**On the pressure required for a target lattice parameter c in PtRu9 (P-6m2)**

The aim is to find the pressure that brings the lattice parameter c of PtRu9 (P-6m2) to 21.3098 Å within 0.0090 Å, using PBEsol calculations performed in VASP 6.6.1. The available runs are restricted to the settings 0, 2.5, 5 and 10 GPa.

The first run, at 0 GPa, gives 21.4015 Å. It is known that pressure usually shortens the lattice parameters. With the present value too high, the appropriate next setting is 5 GPa, and it gives 21.3050 Å. The value is within the tolerance of the target, so the search stops here, after two runs in total.